Screening of crystals that contain gallium for a given Young's modulus

Among 12 crystals that contain gallium, one with a Young's modulus of 86.10 GPa (tolerance 4.00 GPa) is sought. Candidates are calculated one by one using PBEsol in VASP. Table of formation energies for all candidates, taken from earlier calculations:

| candidate | formation energy (eV/atom) |
|---|---|
| YGaN2 (R-3m) | -0.937 |
| AlGa2In3Sb6 (P31m) | -0.065 |
| Ga4AsP3 (Amm2) | -0.375 |
| GaIn3Sb2P2 (Amm2) | -0.093 |
| AlGaBiP (Pmm2) | -0.092 |
| Al7GaP8 (Pm) | -0.548 |
| GaSiO3 (P-31m) | -2.386 |
| NaGa2AgSe4 (I-4) | -0.599 |
| Sc3Ga5N8 (I-4m2) | -0.953 |
| Al4GaSb2As3 (R3m) | -0.242 |
| GaIn2AsP2 (I-4m2) | -0.233 |
| AlGa2As2N (P3m1) | -0.268 |

In earlier results for crystals that contain gallium, formation energies and Young's moduli mostly moved in opposite directions: a higher formation energy, a lower Young's modulus. This trend guides the selection here. Run 1: Sc3Ga5N8, 162.88 GPa. The result is too high. AlGa2In3Sb6, with a higher formation energy (-0.065 eV/atom), follows and gives 60.61 GPa. By a linear estimate the target corresponds to a formation energy of about -0.286 eV/atom. The nearest remaining candidate, AlGa2As2N (-0.268 eV/atom), gives 102.16 GPa. The last two results, joined by a straight line, point to a formation energy of roughly -0.190 eV/atom. Next: GaIn2AsP2 (-0.233 eV/atom), result 88.13 GPa. This crystal meets the target, and no further candidates need to be checked.